Which of the crystals that contain hafnium has the wanted formation energy

Which of 17 crystals that contain hafnium gives a formation energy of -2.8320 eV/atom? We accept results within 0.1000 eV/atom. Calculations use LDA in GPAW 26.7.0, one candidate at a time. We list the mean atomic mass of each candidate, which is already known.

\begin{tabular}{lrr}
\hline
candidate & structure & mean atomic mass (u) \\
\hline
LuZrHf2 & Pmm2 & 156 \\
HfTaSi4 & F222 & 79 \\
HfPdGe & half-Heusler & 119 \\
ZrHf2Pb3O9 & P4/mmm & 81 \\
HfCo2Si & P4/mmm & 81 \\
HfMoC & R3m & 95 \\
Hf3TiO8 & P-43m & 59 \\
BaHf2PbO6 & P4/mmm & 80 \\
HfGe2SnO8 & P-1 & 48 \\
HfTaNbC3 & Imm2 & 81 \\
K2HfWF12 & Cmmm & 42 \\
HfTeSe & P3m1 & 128 \\
BaHf2PbO6 & Amm2 & 80 \\
HfFeSi & Pnma & 87 \\
HfGeO3 & R3m & 60 \\
HfTiC & R3m & 79 \\
ZrHf & R-3m & 135 \\
\hline
\end{tabular}

Earlier results for crystals that contain hafnium show a trend. Those with a higher mean atomic mass mostly have a higher formation energy. We use this to guide the choice.

For Hf3TiO8, the first candidate, we get -3.7556 eV/atom.

Since the value is too low, we look for a higher mean atomic mass. BaHf2PbO6 (P4/mmm) has 80 u. It gives -3.2519 eV/atom.

The last two results suggest, by a straight line, a mean atomic mass of about 98 u. Among those left, HfMoC is nearest with 95 u. It yields -0.4375 eV/atom.

Since the value is too high, we look for a lower mean atomic mass. ZrHf2Pb3O9 has 81 u. It gives -2.7794 eV/atom.

This crystal meets the target of -2.8320 eV/atom within the tolerance. We stop here, after four runs.